Tuning the shear modulus of Al3Ga2InP6 (Cm) by share of P replaced by N

Exercise: at which share of P replaced by N does the shear modulus of Al3Ga2InP6 (Cm) reach 70 GPa, within 2 GPa? Calculations with PET-MAD-S 1.6 in UPET 0.3.1 answer this. Runs are possible only at 0, 16.7, 66.7 and 83.3 %.

We begin at 0 % and obtain 44 GPa. The first run, at an end of the range, falls short, so the remaining candidates all lie on one side of it. The next, 16.7 %, yields 48 GPa. The last step pointed the right way but stopped short. At 83.3 %, further on, the result is 86 GPa. A straight line through the last two runs reaches the target at about 55 %. The nearest available setting is 66.7 %, which gives 71 GPa. This matches 70 GPa within the tolerance, which ends the search.